Which of 10 single layers has an ionisation energy of 5.1 eV, within 0.1 eV? Each candidate is calculated in turn. The calculations use HSE06@PBE in GPAW 26.7.0. The crystal structures were relaxed beforehand with PBE.

The band gap of every candidate is known from earlier calculations. It is listed below.

| candidate | band gap (eV) |
|---|---|
| Ga3TeSe2 | 2.429 |
| PbSb2Te4 | 1.157 |
| ZrSnF6 | 6.484 |
| PbBr2 | 3.562 |
| GeSn2Sb6Te12 | 0.944 |
| CdSnCl4 | 3.936 |
| Ga2S3 | 1.246 |
| WMo2S6 | 2.265 |
| AlN | 4.048 |
| Al3Se2S | 2.759 |

Earlier results for single layers show a trend. Those with a larger band gap mostly have a higher ionisation energy. This guides the choice. The rule applies only to single layers. The first candidate is PbBr2. Its ionisation energy comes out at 7.6 eV. That is too high. The next candidate has a smaller band gap. It is GeSn2Sb6Te12, with a band gap of 0.944 eV. It gives 5.1 eV. This is the crystal sought. The search is complete.